Search over 9 crystals that contain niobium for a c-axis phonon-limited resistivity at 300 K of 15.2 μΩ cm within 0.3 μΩ cm. Method: PBEsol in the unnamed plane-wave code, one candidate per run. Each candidate's Drude plasma energy, taken from earlier calculations, is listed below.

| candidate | structure | Drude plasma energy (eV) |
|---|---|---|
| TiNbAl2 | I4/mmm | 4.7 |
| ScNbC2 | R-3m | 3.3 |
| ZrNbC2 | R-3m | 5.6 |
| TaNb2CN2 | P3m1 | 3.9 |
| NbC | NiAs type | 5.4 |
| Nb3Cu2 | I4/mmm | 5.1 |
| TiTaNbC3 | I4mm | 6.5 |
| Ti2NbC3 | P-3m1 | 5.0 |
| TiNb2C3 | P-3m1 | 6.2 |

Among crystals that contain niobium, a higher Drude plasma energy has mostly gone with a lower c-axis phonon-limited resistivity at 300 K in earlier results, and the choice follows this.

1. The first candidate is ScNbC2, with a c-axis phonon-limited resistivity at 300 K of 20.6 μΩ cm.
2. The result is too high. TaNb2CN2, with the higher Drude plasma energy of 3.9 eV, follows and gives 61.9 μΩ cm.
3. TaNb2CN2 contradicts the rule of thumb, moving away from the target. The Drude plasma energy is not all that counts, and the search goes on. To come down, the search turns to a higher Drude plasma energy: TiTaNbC3 (Drude plasma energy 6.5 eV) yields 15.1 μΩ cm.

So this crystal is the one sought.